The question is at which biaxial strain in the (001) plane the strain normal to the plane of Si2GeC (P-4m2) reaches 0.8 %, within 0.2 %. We answer it with PET-OMAD-S calculations in UPET 0.3.1. The settings we can actually compute are -2, -1, +1 and +2 %, and no others.

At +1 % the result is -0.8 %.
The current value is too low, and a crystal that is stretched in a plane usually gets thinner across it. So the next run uses -2 %. The result is 1.8 %.
Fit a straight line to the last two results and the target lands at roughly -0.8 %. At -1 %, the nearest setting, we get 0.9 %.
That lands within the tolerance around the target 0.8 %, and we stop.